Runs with PBEsol in SIESTA 5.4.2 are used to locate the biaxial strain in the (10-10) plane at which the strain normal to the plane of CrRe2 (P-3m1) equals 1.16 %, within 0.20 %. Settings that can be run are limited to -2.4, -1.2, +1.2 and +2.4 %.

Run 1, at +2.4 %, gives -2.24 %. Current value: too low. Since a crystal that is stretched in a plane usually gets thinner across it, the next setting is -1.2 %. Result: 1.18 %.

That meets the target 1.16 % within tolerance. Search stopped after two runs. The interpolated setting for exactly 1.16 % is about -1.18 %.